Among 12 bismuth-doped crystals, I looked for one with a change in volume per atom of 3.960 % to within 0.200 %. The calculations were done with PBE in the unnamed code, one candidate at a time.

Earlier calculations give the distance to the site's neighbours for every candidate, as follows:

| candidate | crystal structure | defect | mean distance to neighbours (Å) |
|---|---|---|---|
| HfPtSe2S2 | Imm2 | Bi-doped, cell of 24 atoms | 2.81 |
| Ba2TiRuO6 | P4/mmm | Bi-doped, cell of 40 atoms | 2.23 |
| TiH2 | fluorite | Bi-doped, cell of 24 atoms | 2.48 |
| Si4GeC5 | R3m | Bi-doped, cell of 40 atoms | 2.18 |
| Sn3Te2S | P-3m1 | Bi-doped, cell of 24 atoms | 3.20 |
| Ge2Sb2Te5 | Cm | Bi-doped, cell of 36 atoms | 3.16 |
| Y2Ge2O7 | Fd-3m | Bi-doped, cell of 44 atoms | 2.20 |
| Ni8Si3Ge5 | Pm | Bi-doped, cell of 32 atoms | 2.60 |
| Co4SiGe3 | R3 | Bi-doped, cell of 32 atoms | 2.79 |
| Si3Ge2Sn2C3 | R3m | Bi-doped, cell of 40 atoms | 2.36 |
| Mg2Hg2TeSe3 | P3m1 | Bi-doped, cell of 32 atoms | 2.86 |
| CdHgTeSe | R3m | Bi-doped, cell of 28 atoms | 2.86 |

What helps here is that, for bismuth-doped crystals, earlier results show a larger distance to the site's neighbours mostly going with a smaller change in volume per atom. I picked candidates on that basis. The first candidate was Bi-doped Ge2Sb2Te5, with a change in volume per atom of 0.756 %. Since the result is below the target, I moved to a smaller distance to the site's neighbours and took Bi-doped Co4SiGe3 (2.79 Å), which gave 4.275 %. The linear estimate from the last two results is a distance to the site's neighbours of about 2.82 Å. The remaining candidate nearest to that is Bi-doped HfPtSe2S2, at 2.81 Å, and it gave 3.874 %. That matches the target of 3.960 % within the tolerance, so this is the crystal I was looking for. It took three runs to find it.